## How biaxial strain in the (11-20) plane controls the band gap of Li2Mn3CdO8 (R-3m)

At what biaxial strain in the (11-20) plane does the band gap of Li2Mn3CdO8 (R-3m) reach 0.66 eV, within 0.01 eV? Calculations with PBE in VASP 6.6.1 answer this. Only a limited set of settings is available. It consists of -3, -1.5, 0, +1.5 and +3 %.

Run one is at +3 %. It yields 0.93 eV. At the end of the range, the first run gave a value that is too high. That leaves settings on one side only. Next is +1.5 %, which gives 0.92 eV. The change helped, but the target is not reached yet. Next is 0 %, further along. It gives 0.89 eV.

That step went the right way, but not far enough. So -1.5 %, further on, comes next. It gives 0.78 eV. By a straight line through the last two points, the target lies at about -3.1 %. The run at -3 %, the nearest setting, gives 0.66 eV. That is close enough to 0.66 eV. The search stops after five runs.